Target: a bulk modulus of 104.75 GPa within 1.00 GPa for AlAs (rock salt). Variable: share of As replaced by P. Calculations: PBEsol, GPAW 26.7.0. Runs can be made only at 0, 25, 50, 75 and 100 %.

Run 1 (50 %): 98.79 GPa. The result falls short of the target. To find the direction, a second run is made at 0 %, giving 88.78 GPa.

The last two runs, joined by a straight line, put the target near 80 %. Run at 75 %, the closest available: 104.13 GPa. This is close enough to the target, and the search ends here after three runs.

Each run described above appears below, listed in the order it was made.

```
share replaced (%)	bulk modulus (GPa)
50	98.79
0	88.78
75	104.13
```